From 12 crystals that contain cadmium, a crystal is to be identified whose band gap is 2.98 eV, within 0.10 eV. The band gap is obtained one candidate at a time from PBE0@PBE calculations in GPAW. Before these calculations, the structures were relaxed with PBEsol. The table below lists the mean atomic mass of each candidate, which is already known.

```
candidate   structure  mean atomic mass (u)
BeCd2S3          P3m1                    55
CdF2           P6_222                    50
Mg2ZnCdSe4       P3m1                    68
Cd6Te5S          P31m                   112
MgZn4CdO6          C2                    41
CdSeO4         Pmn2_1                    43
ZnCd2HgS4       P-4m2                    77
CdF2           rutile                    50
Zn3CdSe4           Pm                    78
Zn3CdTe2S2       Cmm2                    78
ZnCdSe2            Cm                    84
Cd2TeSe            Cm                   108
```

The choice is guided by earlier results for crystals that contain cadmium: where the mean atomic mass is higher, the band gap mostly takes a smaller value.

The first candidate is MgZn4CdO6, whose band gap comes out as 3.15 eV.

Since the value is too high, a candidate with a higher mean atomic mass is chosen, namely CdSeO4 (43 u). The calculation gives 4.76 eV.

Against the rule of thumb, the result for CdSeO4 lies further from the target. Evidently the mean atomic mass does not account for everything, and the search goes on. To lower the result, the search moves to a higher mean atomic mass: ZnCd2HgS4, with 77 u, gives 2.42 eV.

The last two results, joined by a straight line, point to a mean atomic mass of about 69 u. The nearest candidate left is Mg2ZnCdSe4 (68 u), which gives 2.93 eV.

This lies within the tolerance, and the crystal is accordingly the one sought.